Screening crystals of space group Cmmm for a prescribed volume per atom

This search goes through 16 crystals of space group Cmmm to find a volume per atom of 13.67 Å³ within 0.30 Å³. The calculations use LDA in VASP, one candidate at a time. Below, each candidate is listed with its known mean atomic mass.

```json
[
  {"candidate": "ZrTa", "mean atomic mass (u)": 136.09},
  {"candidate": "Ta2O5", "mean atomic mass (u)": 63.13},
  {"candidate": "ZrTi2N", "mean atomic mass (u)": 50.24},
  {"candidate": "Hf2TaWO8", "mean atomic mass (u)": 70.81},
  {"candidate": "Al2W", "mean atomic mass (u)": 79.27},
  {"candidate": "ZrW", "mean atomic mass (u)": 137.53},
  {"candidate": "ZnCdF4", "mean atomic mass (u)": 42.30},
  {"candidate": "Zr4CN3", "mean atomic mass (u)": 52.37},
  {"candidate": "AuBiH4", "mean atomic mass (u)": 68.33},
  {"candidate": "HfSiO4", "mean atomic mass (u)": 45.10},
  {"candidate": "TaW", "mean atomic mass (u)": 182.39},
  {"candidate": "Ti4CN3", "mean atomic mass (u)": 30.69},
  {"candidate": "CuIr", "mean atomic mass (u)": 127.88},
  {"candidate": "SnTeO4", "mean atomic mass (u)": 51.72},
  {"candidate": "Sr2CaZr3O9", "mean atomic mass (u)": 42.20},
  {"candidate": "Sc7GaN8", "mean atomic mass (u)": 31.03}
]
```

Among crystals of space group Cmmm, a higher mean atomic mass mostly goes with a larger volume per atom. This is known from earlier results. We use it to choose the next candidate. For ZrTi2N, the first candidate, the volume per atom is 14.36 Å³. The result is above the target. A lower mean atomic mass is chosen next: Sr2CaZr3O9, with 42.20 u, which gives 13.69 Å³. The result agrees with the target of 13.67 Å³ within the tolerance. This crystal is the one looked for.